Using VASP with rev-vdW-DF2, change in volume per atom is calculated candidate by candidate to find which of 9 point defects in crystals that contain platinum reaches -1.565 % within 0.200 %. Earlier calculations give the distance to the site's neighbours of each candidate, as listed below.

| candidate | crystal structure | defect | mean distance to neighbours (Å) |
|---|---|---|---|
| VPtS4 | P-3m1 | Fe-doped, cell of 24 atoms | 2.2687 |
| TaPtSe4 | P-3m1 | I-doped, cell of 24 atoms | 2.7507 |
| PtTe | R-3m | Bi-doped, cell of 28 atoms | 2.7214 |
| PdPtTeS | R3m | P-doped, cell of 28 atoms | 2.3354 |
| ZrPtSe3S | P3m1 | I-doped, cell of 24 atoms | 2.7298 |
| PtPBr | P3m1 | Ge-doped, cell of 27 atoms | 2.5620 |
| Pt2TeSeS2 | P3m1 | Sb-doped, cell of 24 atoms | 2.6745 |
| PtMoTeSe3 | P3m1 | As-doped, cell of 24 atoms | 2.5772 |
| TiPtTe2Se2 | P-3m1 | Al-doped, cell of 24 atoms | 2.7183 |

The choice of candidates relies on a trend from earlier results for point defects in crystals that contain platinum: a larger distance to the site's neighbours mostly goes with a larger change in volume per atom. Starting with As-doped PtMoTeSe3 yields -3.345 %. Next is I-doped ZrPtSe3S, whose distance to the site's neighbours of 2.7298 Å is larger. Its result is 3.292 %. A smaller distance to the site's neighbours is needed, and Sb-doped Pt2TeSeS2 (2.6745 Å) is calculated next, returning 0.693 %. The search concluded without a match. Based on the results obtained and the rule guiding the selection, the desired crystal should have a distance to the site's neighbours between 2.5772 Å and 2.6745 Å, yet none of the remaining untried candidates falls within this range. The closest computed value, -3.345 %, was found for As-doped PtMoTeSe3.